**Finding the biaxial strain in the (0001) plane that gives Mo2TeSe3 (P3m1) the right volume per atom**

At what biaxial strain in the (0001) plane does Mo2TeSe3 (P3m1) arrive at a volume per atom of 20.11 Å³, give or take 0.05 Å³? The search below answers this with PBE+D3(BJ) calculations in VASP. Because runs can only be performed at -3, -2, -1 and 0 %, the question comes down to choosing among these settings.

A first calculation at 0 % yields 20.76 Å³.

So far the result is too high. Physics offers a guide here: stretching a crystal usually gives it more volume. Following that hint, the next run uses -2 % and yields 20.11 Å³.

That is within the tolerance, so the search ends there, after two runs.